Our goal is a product of resistivity and mean free path of 18.65 ×10⁻¹⁶ Ω m², within 0.50 ×10⁻¹⁶ Ω m², among 15 crystals of space group P-3m1. We run PBE in VASP on one candidate at a time.

Here are the volumes per atom of the candidates, all from earlier calculations.

```json
[
  {"candidate": "Al3NiRu2", "volume per atom (Å³)": 13.033},
  {"candidate": "Sc3CuRu2", "volume per atom (Å³)": 16.731},
  {"candidate": "Ti2CrCN2", "volume per atom (Å³)": 9.525},
  {"candidate": "HfTi2N3", "volume per atom (Å³)": 10.341},
  {"candidate": "In3Ni2", "volume per atom (Å³)": 18.279},
  {"candidate": "TiAl2Ru3", "volume per atom (Å³)": 13.909},
  {"candidate": "LaAl2Ge2", "volume per atom (Å³)": 22.805},
  {"candidate": "FeCoNi2", "volume per atom (Å³)": 11.068},
  {"candidate": "TiNb2CN2", "volume per atom (Å³)": 10.583},
  {"candidate": "Hf2NbN3", "volume per atom (Å³)": 11.379},
  {"candidate": "FeCo3", "volume per atom (Å³)": 11.072},
  {"candidate": "Al3CoNi2", "volume per atom (Å³)": 11.960},
  {"candidate": "Al3Rh2Ir", "volume per atom (Å³)": 13.592},
  {"candidate": "Al3RhIr2", "volume per atom (Å³)": 13.664},
  {"candidate": "Al3Ni2", "volume per atom (Å³)": 13.883}
]
```

Among crystals of space group P-3m1, a larger volume per atom mostly goes with a larger product of resistivity and mean free path, according to earlier results. That helps us decide which candidate to try. The first candidate is Al3CoNi2, and its product of resistivity and mean free path comes out as 8.26 ×10⁻¹⁶ Ω m². Since the result is too low, the next candidate should have a larger volume per atom. We take In3Ni2 (18.279 Å³) and get 14.61 ×10⁻¹⁶ Ω m². Fitting a straight line to the last two results gives a volume per atom of about 22.299 Å³. The best match left is LaAl2Ge2 (22.805 Å³), which comes out at 18.58 ×10⁻¹⁶ Ω m². This is the one we were looking for, found after three runs.